## Finding the biaxial strain in the (110) plane at which In3SbP2 (I-4m2) reaches a wanted mean nearest-neighbour distance

For In3SbP2 (I-4m2), we ask which biaxial strain in the (110) plane gives a mean nearest-neighbour distance of 2.6425 Å, with a tolerance of 0.0006 Å, and answer it with PBE runs in VASP. Runs can be performed at -1.5, -1, -0.5 and 0 %, but not at any intermediate setting.

A first run at -1.5 % gives 2.6388 Å. Given that stretching a crystal usually moves its atoms apart, we step from a result that is too low to -0.5 %. There we find 2.6470 Å. A linear estimate from the last two results points to about -1.05 %, so we run at -1 % and obtain 2.6429 Å. This matches the target of 2.6425 Å within the tolerance, so the search ends.